To find a crystal with an electron affinity of 3.698 eV (within 0.060 eV) among 12 films that contain selenium, I ran LDA calculations in SIESTA, one candidate after another. The structures had already been relaxed with PBEsol before any of these calculations.

Here are the band gaps of the candidates, as known from previous calculations:

```
candidate        crystal structure    film  band gap (eV)
MgCdSe2(11-20)                P3m1   4.3 Å            2.7
Hg4TeSeS2(010)                  Cm   8.6 Å            0.9
TeSe5(100)                      C2  10.5 Å            0.7
InAgSeS(11-20)                 R3m   7.7 Å            1.1
TlCuSe2(110)                 I-42d   4.1 Å            0.3
ZnCd3Se2S2(010)                 Cm  10.3 Å            1.8
SnPbSeS(11-20)                 R3m   8.4 Å            0.9
Ag2Se(100)              P2_12_12_1   9.0 Å            1.0
Sn4PbSe5(100)               I4/mmm   8.5 Å            0.7
Cd2TeSe(11-20)                P3m1  11.1 Å            1.3
Mg2SeS(010)                   Pmmn  21.3 Å            1.7
Zn3SeS2(11-20)                 R3m   3.9 Å            3.4
```

I chose candidates with one trend in mind: in earlier results for films that contain selenium, those with a larger band gap tend to have a smaller electron affinity.

The search began with TeSe5(100), giving 5.149 eV. With the result too high, I turned to MgCdSe2(11-20), which has a larger band gap (2.7 eV), and obtained 3.690 eV. So this is the crystal in question, and the search ended after two runs.